# Finding the strain along [11-20] under uniaxial stress that gives W4SeS7 (P3m1) a chosen minimum direct gap

In this part I wanted to find out at which strain along [11-20] under uniaxial stress the minimum direct gap of W4SeS7 (P3m1) reaches 1.58 eV, within 0.01 eV. To answer this I ran calculations with r2SCAN in VASP. Before these calculations, I had relaxed the crystal structures with rev-vdW-DF2. Runs were possible only at -3, -2, -1 and 0 %, so I had to choose from these values.

I began with a run at 0 %, which gave 1.45 eV. I began with the extreme setting, but the value it gave was too low. All remaining settings lay on one side of it. With -2 % I obtained 1.58 eV. I reached the target at -2 % with a value of 1.58 eV, after two runs.